Screening crystals of three elements for a target effective hole mass

Among 8 crystals of three elements, one with an effective hole mass of 0.18 mₑ, within 0.02 mₑ, is sought. Calculations with r2SCAN+rVV10 in VASP 6.6.1 are run one candidate at a time. These calculations start from structures relaxed with a different method, LDA.

We start from known values of the band gap. Earlier calculations give them for all candidates, as listed below.

```
candidate	band gap (eV)
In4AsP3 (Amm2)	0.9
MgGeN2 (Pna2_1)	3.5
GdScO3 (P3m1)	4.0
Al4AsP3 (Amm2)	1.6
Al2CdTe4 (I-4)	2.0
In3AsP2 (P6_3mc)	0.9
MgPbS2 (R3m)	1.4
GaAlSb2 (Cm)	0.7
```

We choose candidates using a trend in earlier results for crystals of three elements. In these, the effective hole mass is mostly larger when the band gap is larger. The first candidate is GdScO3. Its effective hole mass comes out at 0.97 mₑ. This is too high, so the next candidate has a smaller band gap: GaAlSb2, with 0.7 eV. It gives 0.17 mₑ. This crystal meets the target. The search took two runs.